### Candidates from crystals that contain germanium with a target minimum direct gap

The aim is to find, among 9 crystals that contain germanium, one with a minimum direct gap of 5.57 eV, within 0.10 eV. Candidates are calculated one by one with LDA in SIESTA 5.4.2. The crystal structures had been relaxed beforehand with r2SCAN+rVV10. The table below lists the mean atomic mass already known for each candidate.

| candidate | structure | mean atomic mass (u) |
|---|---|---|
| GeBi3SbTe7 | P3m1 | 143 |
| GeBiSbTe4 | C2/m | 131 |
| GeSnPb2F8 | P4mm | 63 |
| Ge2Sb2Se5 | P-3m1 | 87 |
| GeH4 | P2_12_12_1 | 15 |
| GeSe | Pnma | 76 |
| Ge2BiSbTe5 | R3m | 124 |
| GeC | P6_3/mmc | 42 |
| MgHfGe2O5 | P3m1 | 48 |

Among crystals that contain germanium, a higher mean atomic mass mostly goes with a smaller minimum direct gap, according to earlier results. The search uses this.

1. The first candidate is MgHfGe2O5, with a calculated minimum direct gap of 1.09 eV.
2. To bring the value up, GeH4 is taken next, with a lower mean atomic mass of 15 u. It gives 5.58 eV.

This is the crystal sought, and the search ends.